**Band gap as a selection criterion within crystals of space group P2_1/c**

The question here is which of 14 crystals of space group P2_1/c has a band gap of 3.0 eV, within 0.1 eV. The band gap was calculated with PBEsol in GPAW, for one candidate at a time.

The mean atomic mass of every candidate is known in advance and is listed below.

```
candidate   mean atomic mass (u)
Zn3N2O8                     27.1
YNbO4                       41.0
ZnCdSe2O6                   43.2
LuScAl2Se6                  74.8
YTaO4                       55.6
SrLa2ZrO6                   55.3
RbBSe3                      66.6
MgP4                        29.6
OsSbS                      114.7
IrAs2                      114.0
CsGaSe3                     87.9
LaCuS2                      66.6
SrSnO2                      59.6
MgPdTe4                    106.9
```

Among crystals of space group P2_1/c, a higher mean atomic mass mostly goes with a smaller band gap, according to earlier results. This guides which candidate to try next.

Starting with OsSbS, we obtain a band gap of 1.1 eV.

Too low a value calls for a lower mean atomic mass. The next candidate is SrSnO2, at 59.6 u, and it gives 1.5 eV.

This is too low, so the next candidate should have a lower mean atomic mass. We chose Zn3N2O8, with a mean atomic mass of 27.1 u, which gives 3.0 eV.

This crystal therefore meets the requirement, and no further candidates need to be calculated.